This entry documents a search among 10 films that contain tungsten for a surface energy of 2.719 J/m² (tolerance 0.090 J/m²), evaluating candidates individually with PET-OMAD-S in UPET.

Each candidate's mean nearest-neighbour distance has already been calculated. The values are given in the table below.

| candidate | crystal structure | film | mean nearest-neighbour distance (Å) |
|---|---|---|---|
| TaNbW2O8(010) | Cmm2 | 3.5 Å | 1.94 |
| V2WGe6(001) | C222 | 6.6 Å | 2.59 |
| MgWO4(001) | P2/c | 7.5 Å | 1.85 |
| CuW(110) | P4/mmm | 11.2 Å | 2.56 |
| TaW2(100) | Fmmm | 4.8 Å | 2.63 |
| Ta2W(010) | Fmmm | 9.2 Å | 2.73 |
| WO2(001) | rutile | 5.3 Å | 1.91 |
| W2Mo(001) | Fmmm | 20.0 Å | 2.69 |
| Ta2WMoSi8(010) | Cmm2 | 12.0 Å | 2.56 |
| NbW2(100) | I4/mmm | 6.4 Å | 2.61 |

Among films that contain tungsten, a larger mean nearest-neighbour distance has mostly gone with a higher surface energy in earlier results, and the search uses this as a guide.

The search starts with Ta2WMoSi8(010), which gives 2.221 J/m². Too low, so the search moves to a larger mean nearest-neighbour distance. Ta2W(010), with 2.73 Å, gives 2.798 J/m². The search therefore ends with this crystal, having required two runs in total.